Finding a crystal with a given band gap among crystals that contain aluminium

The question is which of 12 crystals that contain aluminium has a band gap of 4.050 eV. A tolerance of 0.100 eV is allowed. Each candidate is calculated one at a time with r2SCAN in the unnamed plane-wave code. The mean nearest-neighbour distances below are taken from earlier calculations, one per candidate.

<table>
<tr><th>candidate</th><th>mean nearest-neighbour distance (Å)</th></tr>
<tr><td>Al4InN5 (R-3m)</td><td>2.065</td></tr>
<tr><td>Al2CuAuS4 (I-4)</td><td>2.299</td></tr>
<tr><td>ScAlO3 (Pnma)</td><td>1.838</td></tr>
<tr><td>Sc2AlN3 (P4/mmm)</td><td>2.121</td></tr>
<tr><td>Al4SbAsP2 (Pm)</td><td>2.422</td></tr>
<tr><td>Al2CuPt3 (P4/mmm)</td><td>2.612</td></tr>
<tr><td>AlGa4InAs6 (Cm)</td><td>2.464</td></tr>
<tr><td>AlHg2 (I4/mmm)</td><td>3.014</td></tr>
<tr><td>LaAl2BiO6 (P-3m1)</td><td>1.960</td></tr>
<tr><td>AlIn3N4 (Pm)</td><td>2.021</td></tr>
<tr><td>ThAl2Pt (Cmcm)</td><td>2.792</td></tr>
<tr><td>Y2Sc3Al3N8 (Pmm2)</td><td>2.151</td></tr>
</table>

Earlier results for crystals that contain aluminium show a pattern. Those with a larger mean nearest-neighbour distance mostly have a smaller band gap. This guides the choice.

First candidate: Sc2AlN3, with a band gap of 0.504 eV.

This is too low. So a crystal with a smaller mean nearest-neighbour distance comes next. That is ScAlO3, with a mean nearest-neighbour distance of 1.838 Å. It gives 4.021 eV.

That is the crystal we wanted. The search took two runs.